Finding the biaxial strain in the (001) plane that gives MnCoNi2 (Pmm2) a desired volume per atom

We want to find the biaxial strain in the (001) plane at which MnCoNi2 (Pmm2) has a volume per atom of 11.068 Å³, to within 0.030 Å³, using PET-OMat-S calculations in UPET. Calculations are available only at the following settings: -4.5, -3, -1.5 and 0 %.

The search opens with a run at 0 %, which gives 11.200 Å³. The value so far is too high. Since stretching a crystal usually gives it more volume, the next setting to try is -3 %, which gives 10.891 Å³. Drawing a straight line through the two most recent results, the target lies at roughly -1.3 %. At the nearest setting, -1.5 %, the result is 11.056 Å³. That is close enough to the target of 11.068 Å³, and the search stops.